For NiAs (NiAs type), we search for the pressure that gives a Fermi velocity of 5.869 ×10⁵ m/s within 0.010 ×10⁵ m/s, calculating each setting with LDA in SIESTA. Keep in mind that calculations are available only at 0, 2, 4 and 8 GPa, so the answer has to be one of these settings.

A first run at 4 GPa gives 5.935 ×10⁵ m/s. The value is above the target. With only one point we cannot yet tell the direction, so we try 0 GPa, which gives 5.804 ×10⁵ m/s. Fitting a straight line to the last two results suggests 2.0 GPa. Rounding to the nearest available setting, we run 2 GPa and get 5.868 ×10⁵ m/s. This is within the tolerance, so the search stops here.

For reference, here are all the runs in the order they were carried out.

```
pressure (GPa)  mean Fermi velocity (×10⁵ m/s)
4                                        5.935
0                                        5.804
2                                        5.868
```